**A wanted elastic constant C12 among crystals of space group I-4m2**

Question: which of 10 crystals of space group I-4m2 reaches an elastic constant C12 of 29.21 GPa, within 3.00 GPa? Candidates are taken one by one and calculated with PET-OMAD-S in UPET.

Earlier calculations give the following values of volume per atom for the candidates.

| candidate | volume per atom (Å³) |
|---|---|
| Ge2Sn3C | 23.751 |
| ZrGeO4 | 12.406 |
| GaIn2SbAs2 | 28.299 |
| CdHg2Te3 | 34.516 |
| Hf4CN2 | 13.288 |
| Cd3TeS2 | 27.642 |
| AlGa2N3 | 11.080 |
| Ge3Pb5C2 | 25.741 |
| Ge4SnC | 20.311 |
| AlGa2Sb3 | 28.719 |

For crystals of space group I-4m2, earlier results suggest that volume per atom and elastic constant C12 move in opposite directions: a larger volume per atom usually means a lower elastic constant C12. This is how the candidates are chosen.

The first candidate is CdHg2Te3, with an elastic constant C12 of 23.73 GPa. Too low, so a smaller volume per atom is wanted next. GaIn2SbAs2, with 28.299 Å³, gives 23.80 GPa. The value falls short, so the next choice is Cd3TeS2, with a smaller volume per atom of 27.642 Å³. It comes out at 32.53 GPa. No crystal was found. Over three runs, the results narrowed the expected volume per atom to the range from 27.642 Å³ to 28.299 Å³, and the rule used for the search points to the same range. None of the remaining candidates has a volume per atom there. Cd3TeS2 came closest, with 32.53 GPa.